**Y2Sc3N5 (C2/m): the biaxial strain in the (100) plane for a given density**

Wanted is the biaxial strain in the (100) plane at which the density of Y2Sc3N5 (C2/m) comes to 4.866 g/cm³, give or take 0.010 g/cm³. The answer comes from calculations with PBEsol in VASP. The available settings are limited to 0, +1, +2 and +3 %.

At 0 %, the first calculation gives 5.096 g/cm³. So far the value is too high. It is known that stretching a crystal usually lowers its density. This points to +1 % as the next setting. The result is 5.020 g/cm³. By a straight line through the last two results, the target lies at about +3.0 %. The nearest setting available is +3 %. There the result is 4.870 g/cm³. This matches the target of 4.866 g/cm³ within the tolerance. The search stops here.